I look for the strain along [100] under uniaxial stress at which the mean nearest-neighbour distance of TaW2MoS8 (Pmm2) comes to 2.4197 Å, within 0.0006 Å, using rev-vdW-DF2 in VASP 6.6.1. I could only run the calculations at -3, -2, -1 and 0 %.

The first run, at 0 %, gives 2.4232 Å. Because stretching a crystal usually moves its atoms apart and the current value is too high, the next setting to try is -2 %. It gives 2.4156 Å. A straight line through the last two runs reaches the target at about -0.9 %. The nearest available setting is -1 %, which gives 2.4193 Å. This is within the tolerance, so I stopped after three runs.

All runs mentioned so far are summarized below, in the order they were done.

```
strain (%),mean nearest-neighbour distance (Å)
0,2.4232
-2,2.4156
-1,2.4193
```